For 14 sheets that contain sulfur, the aim was to find one with an electron affinity of 4.98 eV, within 0.06 eV. The electron affinity was obtained one candidate at a time, with r2SCAN+rVV10 in the unnamed plane-wave code. From earlier calculations, the following values of band gap are available for the candidates:

```
candidate	form	band gap (eV)
Li3Ga2InS6	single layer	2.889
Hf4PtTeSeS8	single layer	0.342
CrSBr	single layer	1.124
Ga3SeS2	single layer	2.739
HgSO4	2 layers	2.406
Nb2S5	2 layers	1.009
MnPS3	2 layers	0.802
MoSeS	2 layers	1.234
MoS2	single layer	1.765
Sn3Se3S	2 layers	0.306
Pt2Sn3S10	2 layers	1.736
Zr3SnS8	3 layers	0.286
Li3Ga2FeS6	single layer	0.974
HfSn3S8	3 layers	1.163
```

Among sheets that contain sulfur, earlier results indicate that the electron affinity is mostly smaller where the band gap is larger. This served as a guide in the search.

The first calculation was done for Zr3SnS8 and gave an electron affinity of 6.58 eV. The result exceeded the target, and MoS2, whose band gap was 1.765 eV, was chosen for its larger band gap. It gave 4.40 eV. By a linear estimate through the last two results, the target lies at a band gap of about 1.372 eV. Among the remaining candidates, MoSeS is closest, at 1.234 eV, and gave 4.29 eV. The rule of thumb did not hold for MoSeS: its result lies further from the target. So more than the band gap counts, and further candidates were calculated. To bring the result up, Hf4PtTeSeS8 was taken next, as its band gap of 0.342 eV is smaller. It gave 4.97 eV. This agrees with the target of 4.98 eV within the tolerance, and the search was concluded with this crystal. In total, four runs were made.